**Using pressure to adjust the lattice parameter a of ZrTi2MoN4 (R3m)**

Calculations with CHGNet 0.3.0 in the chgnet package are used to answer one question: at which pressure does ZrTi2MoN4 (R3m) reach a lattice parameter a of 3.078 Å, within 0.001 Å? The available settings are limited to 0, 1.5, 3 and 4.5 GPa. Other settings cannot be computed.

The search begins at 0 GPa, and this run gives 3.084 Å.

Here the result is too high. Since pressure usually shortens the lattice parameters, we can tell where to look rather than guess. The next run uses 1.5 GPa, and it yields 3.079 Å.

The result lies within the tolerance, so no further runs are needed.